**On the biaxial strain in the (0001) plane required for a given band gap of AlSb (wurtzite)**

The question is at which biaxial strain in the (0001) plane the band gap of AlSb (wurtzite) reaches 0.76 eV, within 0.03 eV. I approached it with WC calculations in FLEUR. The geometries used here come from an earlier relaxation with PBEsol. Please keep in mind that only 0, +0.8, +1.6 and +2.4 % can be computed. Intermediate settings are not accessible.

At +0.8 %, the calculation gives 0.84 eV. The value is above the target. Since one point does not indicate the direction, I tried 0 % next, which gave 0.95 eV.

Drawing a straight line through the two most recent points puts the target near +1.38 %, so the next run is at +1.6 %, the closest setting available, and it yields 0.71 eV. The search ends without a suitable setting. The target of 0.76 eV lies between the results for +0.8 % and +1.6 %, which are neighbouring settings, but neither result falls within the tolerance. The closer of the two is +1.6 %, with 0.71 eV. A linear interpolation between the two results reaches the target at roughly +1.29 %.